## How the biaxial strain in the (001) plane controls the mean nearest-neighbour distance of NiGe2 (Cmce)

We want to know the biaxial strain in the (001) plane for which the mean nearest-neighbour distance of NiGe2 (Cmce) comes to 2.4752 Å within 0.0020 Å. Calculations with r2SCAN, carried out in GPAW 26.7.0, will tell us. The set of possible settings is fixed: runs can be made at -2, -1, 0, +1 and +2 %, but not at any other value.

The first calculation, at 0 %, yields 2.4816 Å.
Since the value is too high and stretching a crystal usually moves its atoms apart, there is no need to test settings on the other side. The next run, at -2 %, produces 2.4631 Å.
If we draw a straight line through the two most recent results, it meets the target near -0.7 %. We therefore run at -1 %, the closest setting we can use, and get 2.4739 Å.
That is close enough to the target of 2.4752 Å, and the search stops after three runs.